# Finding the pressure that gives GaBAsN (P3m1) the wanted lattice parameter c

At what pressure does the lattice parameter c of GaBAsN (P3m1) come to 8.9317 Å, within 0.0100 Å? This is settled by calculations with CP2K using LDA. It should be kept in mind that the available settings are limited to 0, 0.5, 1 and 1.5 GPa.

Starting at 0.5 GPa, one obtains 9.1055 Å.
The result so far was too high, and since pressure usually shortens the lattice parameters, the next run used 1.5 GPa, which gave 8.9330 Å.
This lies within the tolerance, and the search ended there.